**Finding the thickness of a film with (100) faces that gives BaIF (P4/nmm) a target electron affinity**

For BaIF (P4/nmm), we search for the thickness of a film with (100) faces that gives an electron affinity of 1.256 eV within 0.002 eV, using HSE06@PBE in GPAW. Before these calculations, we relax all crystal structures with PBEsol. For this question, the data set offers runs at 6.9, 9.2, 11.5 and 13.8 Å and nowhere else.

At 13.8 Å, the first calculation yields 1.223 eV. The search opens at the extreme setting, and the result falls short of the target. Settings on one side are all that is left, and the next run, at 9.2 Å, yields 1.257 eV. That matches the target of 1.256 eV within the tolerance, and the search ends after two runs.